Tuning the lattice parameter c of B4SbAsP2 (Pmm2) by share of Sb replaced by Bi

This study addressed the share of Sb replaced by Bi required for a lattice parameter c of 4.734 Å in B4SbAsP2 (Pmm2), within 0.004 Å. The lattice parameter c was calculated with GFN1-xTB using tblite. Only the settings 0, 33.3, 66.7 and 100 % were available for the calculations.

A first calculation was performed at 66.7 % and yielded 4.788 Å.

With the value above the target and only one run available, the direction was unknown. A second run at 0 % gave 4.734 Å.

This met the target of 4.734 Å within the tolerance, completing the search after two runs.